The task is to find a crystal among 17 crystals that contain magnesium whose band gap is 5.89 eV. A deviation of 0.20 eV is allowed. We calculate one candidate after another with HSE06 in the unnamed plane-wave code. Before these calculations, all structures were relaxed with PBE.

The mean atomic mass is already known for each candidate. The table lists it.

| candidate | mean atomic mass (u) |
|---|---|
| MgAlInS4 (Imma) | 42 |
| K2MgSnF6 (C2/m) | 34 |
| Mg2Zn3CdSe3S3 (P31m) | 58 |
| K2MgMnF6 (C2/m) | 27 |
| MgZnSiGeO6 (R3) | 29 |
| ScAlMgO4 (R3m) | 23 |
| MgSeO4 (Cmcm) | 28 |
| MgGe2TeO6 (Fm-3m) | 39 |
| Mg2PbSe2S (P-3m1) | 74 |
| MgZn3O4 (R-3m) | 36 |
| Mg4SiSn3N8 (R3m) | 37 |
| MgZnO2 (P-6m2) | 30 |
| Mg3P2 (Pn-3m) | 27 |
| Mg4SiSn3As8 (P3m1) | 68 |
| Mg3Zn3N4 (P2/m) | 33 |
| Mg2Cd4Se5S (P3m1) | 77 |
| MgMnO3 (R-3) | 25 |

Among crystals that contain magnesium, a higher mean atomic mass mostly goes with a smaller band gap. This is known from earlier results. It guides the choice of candidates.

The first candidate is Mg2Zn3CdSe3S3. Its band gap comes out as 2.39 eV.

We are below the target. Next is MgMnO3, with a lower mean atomic mass of 25 u. Its result is 3.79 eV.

The result is below the target. The next candidate should have a lower mean atomic mass. We take ScAlMgO4, whose mean atomic mass is 23 u. It gives 5.90 eV.

The value agrees with 5.89 eV within the tolerance. So this crystal is the one we wanted.